Our aim is a minimum direct gap of 1.61 eV for MoS2 (R3m), within 0.02 eV, by choosing the biaxial strain in the (0001) plane. We find the right setting through LDA calculations done with Elk 10.4.9. The crystal structures used here had been relaxed beforehand with PBE+D3(BJ). Calculations can be run only at the settings -1.5, -0.75, 0, +0.75 and +1.5 %.

We begin at 0 %, which gives 1.78 eV. Since the result is too high and one run does not show which way to move, a second run follows at +0.75 %. It yields 1.68 eV. If we draw a straight line through the last two results, it meets the target near +1.27 %. We therefore run at +1.5 %, the closest available setting, and obtain 1.60 eV. The result is within the tolerance of the target value, so no further runs are needed. In total the search took three runs.